# Strain along [110] under uniaxial stress required for a chosen mean nearest-neighbour distance in Ge (diamond)

The aim is to find the strain along [110] under uniaxial stress at which Ge (diamond) has a mean nearest-neighbour distance of 2.4502 Å to within 0.0002 Å, using Tersoff in LAMMPS 22 Jul 2025. We can carry out calculations at -0.8, 0, +0.8 and +1.6 %, and at no other settings.

Starting at −0.8 %, we obtain 2.4421 Å.

Stretching a crystal usually moves its atoms apart, as is well established. With the value too low, the search moves to +0.8 % and obtains 2.4501 Å. This is close enough to 2.4502 Å, and the search ends after two runs.